Using PBEsol in VASP 6.6.1, I searched for the pressure at which the calculated mean nearest-neighbour distance of InSb3Se2O4 (Amm2) equals 2.315 Å to within 0.002 Å. Calculations can be carried out only at the following settings: 0, 4, 8 and 16 GPa.

The first run, at 0 GPa, gave 2.340 Å. It is known that pressure usually brings the atoms closer together. As my value so far was too high, I moved to 4 GPa, where the calculation gave 2.328 Å. A straight line through the last two runs reaches the target at about 8.3 GPa. The nearest available setting is 8 GPa, which gave 2.315 Å. This lies within the tolerance around the target of 2.315 Å, so I ended the search after three runs.